Share of Ti replaced by Sn as a route to a target formation energy in TiO2 (P6_222)

The question here is the share of Ti replaced by Sn at which TiO2 (P6_222) attains a formation energy of -3.0637 eV/atom, within 0.0900 eV/atom, and it is answered by calculations with PBE in CP2K 2026.2. Runs could be performed at 0, 33.3, 66.7 and 100 % and at no other settings.

The first run, at 33.3 %, gives -2.3930 eV/atom.

Too high as it stands, the result leaves the direction open, so the next run is placed at 66.7 %. It gives -1.7677 eV/atom.

The last step went the wrong way, so the next run is at 0 %, on the other side. It gives -3.0060 eV/atom.

That result is within the tolerance, and no further runs were needed.